Screening crystals of space group P4/mmm by formation energy

Among 12 crystals of space group P4/mmm, I want one whose formation energy is −2.94 eV/atom, within 0.10 eV/atom. I run HSE06 in the unnamed code, one candidate after another.

The mean nearest-neighbour distance of every candidate is already known from earlier calculations. I list them here.

| candidate | mean nearest-neighbour distance (Å) |
|---|---|
| Al4GaCo5 | 2.436 |
| LuYAl2O6 | 1.984 |
| TaW2Mo3 | 2.733 |
| NbAl5Rh4 | 2.589 |
| Ti3Cu2W | 2.670 |
| Ti2NiMo | 2.663 |
| BaSrO2 | 2.679 |
| CdPbSe2 | 2.971 |
| Ca2Ti2O5 | 2.086 |
| Al6Cu3PtRu2 | 2.578 |
| Ti2GaMo | 2.716 |
| TiAl5Rh | 2.572 |

My choice follows earlier results for crystals of space group P4/mmm, in which the formation energy is mostly higher where the mean nearest-neighbour distance is larger.

1. Starting with NbAl5Rh4: −1.16 eV/atom.
2. The result is above the target, so the next pick has a smaller mean nearest-neighbour distance. That is Ca2Ti2O5, with 2.086 Å, and it gives −2.97 eV/atom.

So this is the one, and I stop here.